# Finding the strain along [001] under uniaxial stress at which SrS (rock salt) has a desired uniaxial stress

To establish the strain along [001] under uniaxial stress at which the uniaxial stress of SrS (rock salt) equaled −0.8 GPa to within 0.1 GPa, a series of LAK calculations was run in VASP. Only the settings -1, -0.5, +0.5 and +1 % were available for the calculations.

The first run, at −1 %, gave −1.2 GPa. The next step followed from the fact that more stretching needs more tensile stress. Given that the value so far was too low, +0.5 % was evaluated and produced 0.6 GPa. A linear estimate based on the last two runs gave about −0.67 %, and the next calculation was made at the nearest setting, −0.5 %. It gave −0.6 GPa. Between −1 % and −0.5 %, two adjacent settings, the result crossed the target of −0.8 GPa without either value falling within the tolerance. The nearest result, −0.6 GPa, was obtained with −0.5 %. By linear interpolation, the target corresponded to about −0.67 %.